This page records a search for the biaxial strain in the (0001) plane at which the density of CrNiSb (P-62m) comes to 8.24 g/cm³, with a tolerance of 0.01 g/cm³. All runs use PBEsol in VASP. Only the settings -0.5, 0, +0.5 and +1 % are available for runs.

The search begins with a run at 0 %, giving 8.31 g/cm³.

So far the result is too high, and we know that stretching a crystal usually lowers its density. That points to +0.5 % as the next setting. It gives 8.27 g/cm³.

A linear estimate from the last two runs gives about +0.87 %. The nearest setting we can use is +1 %, and it yields 8.24 g/cm³.

The result lies within the tolerance, which ends the search after three runs.